**Searching crystals that contain niobium for a given density of states near the Fermi level**

Search among 12 crystals that contain niobium for a density of states near the Fermi level of 0.415 states/eV per atom, within 0.030 states/eV per atom. Each density of states near the Fermi level is calculated separately, with PBEsol in Quantum ESPRESSO 7.5.

The table lists the volume per atom of each candidate. The values come from earlier calculations.

| candidate | volume per atom (Å³) |
|---|---|
| Zr2TaNbN4 (Pmm2) | 11.043 |
| NbRu2Mo (P4mm) | 15.166 |
| NbCrSi (P-62m) | 13.684 |
| NbCu (R-3m) | 14.825 |
| HfNb2WN4 (P-6m2) | 10.519 |
| Ti4NbC2N3 (R3m) | 9.782 |
| NbSiC2 (R3m) | 12.150 |
| TaNbC2 (R-3m) | 10.983 |
| Zr2Nb2CN3 (R-3m) | 11.337 |
| Nb2CS (P6_3/mmc) | 13.339 |
| Nb3W (P4/mmm) | 16.898 |
| NbAlCu2 (Heusler) | 13.759 |

The choice rests on earlier results for crystals that contain niobium. In these, the volume per atom and the density of states near the Fermi level mostly rise together.

For Ti4NbC2N3, the first candidate, the calculation gives 0.376 states/eV per atom. Since the result is too low, the next candidate has a larger volume per atom. This is HfNb2WN4, with 10.519 Å³. Its result: 0.346 states/eV per atom. The result for HfNb2WN4 moved away from the target. This goes against the rule of thumb. So the volume per atom is not all that counts. The search goes on. Since the result is too low, the next candidate has a larger volume per atom. This is Zr2TaNbN4, with 11.043 Å³. Its result: 0.321 states/eV per atom. Zr2TaNbN4 breaks the rule of thumb. Its result lies further from the target. Other factors besides the volume per atom matter. The search continues. Since the result is too low, the next candidate has a larger volume per atom. This is Zr2Nb2CN3, with 11.337 Å³. Its result: 0.350 states/eV per atom. The value falls short. The choice moves to a larger volume per atom: Nb2CS, at 13.339 Å³. It gives 0.413 states/eV per atom. The result is within the tolerance. The search ends with this crystal.